Using PBEsol in the unnamed plane-wave code, I searched for the pressure that brings the lattice parameter a of Ge5C7 (Cm) to 13.205 Å, within 0.020 Å. Runs can be done at 0, 2, 4 and 6 GPa and at no other setting.

The first run, at 0 GPa, gave 13.529 Å. At this point the result was too high. It is known that pressure usually shortens the lattice parameters, and that told me which side to search on. The next setting was 4 GPa, with a result of 13.277 Å. A linear estimate from the last two runs points to about 5.1 GPa. I used 6 GPa, the closest available setting, and it gave 13.193 Å. Since this lies within the tolerance, no further runs were needed. The search took three runs in total.